Among 10 crystals that contain hafnium, which one has a linear thermal expansion coefficient at 300 K of 8.4 ×10⁻⁶/K, within 0.2 ×10⁻⁶/K? We calculate the linear thermal expansion coefficient at 300 K one candidate at a time with r2SCAN in VASP.

To start with, this is the formation energy of each candidate from earlier calculations:

```
candidate  structure  formation energy (eV/atom)
Zr3HfO8        I-42m                      -3.801
Ba2HfTiO6      Fm-3m                      -3.601
HfO2        P4_2/nmc                      -3.879
HfS2           Fd-3m                      -1.824
HfPtSi          Pnma                      -1.174
HfWSi           Pnma                      -0.658
HfSi2SnO8       Cmmm                      -2.739
HfSe         WC type                      -1.340
HfRuSi          Pnma                      -0.976
HfSi            Cmcm                      -0.850
```

So, going by earlier results for crystals that contain hafnium, a higher formation energy mostly means a smaller linear thermal expansion coefficient at 300 K, and that is how the candidate is chosen. Beginning with HfO2, we get a linear thermal expansion coefficient at 300 K of 10.0 ×10⁻⁶/K. We're above the target, so we pick HfSi2SnO8, whose formation energy of -2.739 eV/atom is higher. That gives 4.2 ×10⁻⁶/K. The linear estimate from the last two results is a formation energy of about -3.565 eV/atom. Of those left, Ba2HfTiO6 is nearest, with -3.601 eV/atom, and it comes out at 8.5 ×10⁻⁶/K. That matches the target of 8.4 ×10⁻⁶/K, so this is the crystal the search was after.